**Memo: density requirement and candidate selection among crystals of space group P-6m2**

Question: which of 12 crystals of space group P-6m2 has a density of 5.453 g/cm³, within 0.200 g/cm³? The density is calculated for one candidate at a time with PBE in the unnamed plane-wave code. Known values of mean atomic mass for all candidates are given in the following table.

<table>
<tr><th>candidate</th><th>mean atomic mass (u)</th></tr>
<tr><td>WSi4</td><td>59</td></tr>
<tr><td>Sc5S</td><td>43</td></tr>
<tr><td>Al5As</td><td>35</td></tr>
<tr><td>Mo2Se3</td><td>86</td></tr>
<tr><td>Sc2BeTe4</td><td>87</td></tr>
<tr><td>NaTa3O2</td><td>100</td></tr>
<tr><td>TiTa3N4</td><td>81</td></tr>
<tr><td>TiSiTe3</td><td>92</td></tr>
<tr><td>HfNb3F</td><td>95</td></tr>
<tr><td>BaH4</td><td>28</td></tr>
<tr><td>NaAl2</td><td>26</td></tr>
<tr><td>Si3C2</td><td>22</td></tr>
</table>

Within crystals of space group P-6m2, the mean atomic mass and the density have tended to rise together: those with a higher mean atomic mass mostly have a higher density. This informs the choice. Starting with Sc5S gives a density of 3.103 g/cm³. The value is below target. A higher mean atomic mass should help, so WSi4 (mean atomic mass 59 u) was run next and gives 5.566 g/cm³. Target of 5.453 g/cm³ met. This crystal is the one the search was after.